In search of the right share of Ni replaced by Pt: the volume per atom of FeNi3 (Cu3Au type)

My question here is simple: what share of Ni replaced by Pt brings the volume per atom of FeNi3 (Cu3Au type) to 13.653 Å³, give or take 0.200 Å³? To find out, I ran PET-OMat-S calculations in UPET. The settings available to me were limited to 0, 33.3, 66.7, 83.3 and 100 %.

My first run, at 100 %, gives 14.906 Å³. At the edge of the available range, the first setting gives a value above the target. The search is thus restricted to one side. Setting 66.7 % is tried next and yields 13.671 Å³. This is within the tolerance, so the search is over.